The question here is at which biaxial strain in the (100) plane the strain normal to the plane of BiSbAs2O10 (P-1) reaches 0.7 %, within 0.1 %. We answer it with WC calculations in SIESTA. The settings we can run are -2, -1, +1 and +2 %, and those are the only ones available to us.

First we try +1 %. The result is -0.6 %. The result is too low. It helps to recall that a crystal that is stretched in a plane usually gets thinner across it. Following that, we try -2 %, which gives 1.3 %.

If we draw a straight line through the last two points, it hits the target near -1.1 %. So we run at -1 %, the closest available setting, and get 0.7 %. That falls within the tolerance, so we are done.

To keep track, this is the full list of runs, in the order they were done.

```
strain (%)	normal strain (%)
1	-0.6
-2	1.3
-1	0.7
```